# A search for a set band gap across crystals with the spinel structure that contain sulfur

The task is to find which of 11 crystals with the spinel structure that contain sulfur has a band gap of 0.471 eV, within 0.060 eV. We calculate the band gap one candidate at a time with PBEsol in SIESTA. The table below lists the mean nearest-neighbour distance of each candidate from earlier calculations.

```
candidate  mean nearest-neighbour distance (Å)
Co2PdS4                                 2.2419
Lu2CdS4                                 2.5737
Lu2HgS4                                 2.5898
Y2MgS4                                  2.5620
Mn2ZnS4                                 2.3040
Co2NiS4                                 2.1667
Y2ZnS4                                  2.4693
Cr2HgS4                                 2.4048
Lu2ZnS4                                 2.4621
MgIn2S4                                 2.5258
MgCo2S4                                 2.2752
```

Earlier results show a trend within crystals with the spinel structure that contain sulfur. A larger mean nearest-neighbour distance mostly comes with a larger band gap, which points to the next candidate.

1. The first candidate is Y2MgS4, with a band gap of 1.624 eV.
2. That is too high, so the next candidate has a smaller mean nearest-neighbour distance: Mn2ZnS4, at 2.3040 Å. It gives 0.000 eV.
3. Fitting a straight line to the last two points gives a mean nearest-neighbour distance of roughly 2.3788 Å. Of the remaining crystals, Cr2HgS4 comes closest at 2.4048 Å. It yields 0.000 eV.
4. The value undershoots, so we select MgIn2S4, whose mean nearest-neighbour distance of 2.5258 Å is larger. This gives 1.717 eV.
5. The linear estimate from the last two results points to a mean nearest-neighbour distance near 2.4380 Å. We take Lu2ZnS4 (2.4621 Å), the nearest of those left, and get 0.450 eV.

This crystal meets the target of 0.471 eV, so the search ends after five runs.